### Identifying, among crystals that contain zirconium, a crystal with a given Young's modulus

Which of 11 crystals that contain zirconium comes to a Young's modulus of 135.2 GPa, within 9.0 GPa, was determined through successive PET-OMat-S calculations in UPET 0.3.1, one candidate per run.

Earlier calculations give the formation energy for each candidate, as shown below.

| candidate | structure | formation energy (eV/atom) |
|---|---|---|
| ZrNbAg2 | Amm2 | 0.13 |
| Zr2PN | R-3m | −1.48 |
| ZrHf3Si6Ge2 | C2 | −0.48 |
| Zr2TiMoB8 | Pmmm | −0.84 |
| Zr2Ti2VN5 | R3m | −1.59 |
| Zr2GaSi3 | C2/m | −0.62 |
| Zr2Si3C5 | P3m1 | −0.07 |
| Zr2NbCN2 | P3m1 | −1.35 |
| Zr5Al2C3 | R-3m | −0.76 |
| Zr4Fe3Mo5 | C2/m | −0.12 |
| ZrHf2MoN4 | P4mm | −1.42 |

Among crystals that contain zirconium, a higher formation energy has in earlier results mostly gone with a lower Young's modulus, which served as a guide in choosing the next candidate.

1. The first candidate is ZrNbAg2, whose Young's modulus comes out as 97.5 GPa.
2. The value being too low, the search turns to Zr2Si3C5, which has a lower formation energy (−0.07 eV/atom). Its calculated value is 135.8 GPa.

Its result meets the target of 135.2 GPa within the tolerance, which identifies it as the crystal sought.